The task here is to find the biaxial strain in the (001) plane at which CaCoAgAs2 (I-4m2) has a maximum atomic spin moment of 1.180 μB, allowing 0.004 μB either way. The calculations use optB88-vdW in SIESTA. For the structures themselves I relied on a prior relaxation with PBE. I can only run the calculation at the following settings: -1.5, -1, -0.5 and 0 %.

I start with a run at 0 % and obtain 1.155 μB. Since I began at an extreme setting and the value was too low, every remaining candidate lies on one side of it. I therefore move to -1 % and obtain 1.210 μB. The linear estimate from the last two runs puts the target at about -0.45 %. The nearest setting I can use is -0.5 %, and there I get 1.179 μB. This result lies within the tolerance of the target value, so no further run is needed.

The following table gives all of these runs in the order in which I made them.

```
strain (%)  max. spin moment of an atom (μB)
0                                      1.155
-1                                     1.210
-0.5                                   1.179
```